Among crystals that contain mercury, one crystal with the wanted formation energy

Which of 11 crystals that contain mercury has a formation energy of -0.4384 eV/atom, within 0.0300 eV/atom? The formation energy is calculated with PBEsol in CP2K 2026.2, one candidate at a time.

Each candidate's mean atomic mass is known beforehand and given in the table.

| candidate | structure | mean atomic mass (u) |
|---|---|---|
| Na2HgSn | F-43m | 91.32 |
| LiMgHgPd | F-43m | 84.56 |
| Li2HgSn | F-43m | 83.30 |
| ZnCd2HgTe4 | P3m1 | 125.15 |
| Hg2H | CdI2 type | 134.06 |
| MgHg3S4 | Pm | 94.29 |
| Sr2HgPt | R3m | 142.73 |
| Hg2Ir | P4/mmm | 197.80 |
| Al2HgS4 | spinel | 54.68 |
| CdHg2Te3 | C222 | 149.40 |
| Hg2Pb6Se5S3 | Pm | 133.46 |

Within crystals that contain mercury, earlier data show that crystals with a higher mean atomic mass mostly also have a higher formation energy. This is used to direct the search.

First, MgHg3S4 is calculated, giving -0.4886 eV/atom.

As the value is below the target, ZnCd2HgTe4 is tried next, having a higher mean atomic mass (125.15 u). It yields -0.4335 eV/atom.

This crystal fulfils the requirement. No further candidates are examined.